## Tuning the share of Ba replaced by Sr to reach a chosen volume per atom for Ba3TiMoO8 (R3m)

For Ba3TiMoO8 (R3m), the question was which share of Ba replaced by Sr would bring the volume per atom to 16.49 Å³, within 0.09 Å³. Runs with PBEsol in GPAW were made to settle it. Calculations were limited to the settings 0, 33.3, 66.7 and 100 %.

Starting at 66.7 %, we found 15.44 Å³. As the first value was too low and its trend unknown, a second run was made at 100 %, which gave 14.76 Å³. Treating the last two results as lying on a straight line gave an estimate of about 15 %, so the next run was made at 0 %, yielding 16.49 Å³. The result was close enough to 16.49 Å³, within the tolerance, and the search stopped here.

The following table summarises the runs in the order in which they were done.

| share replaced (%) | volume per atom (Å³) |
|---|---|
| 66.7 | 15.44 |
| 100 | 14.76 |
| 0 | 16.49 |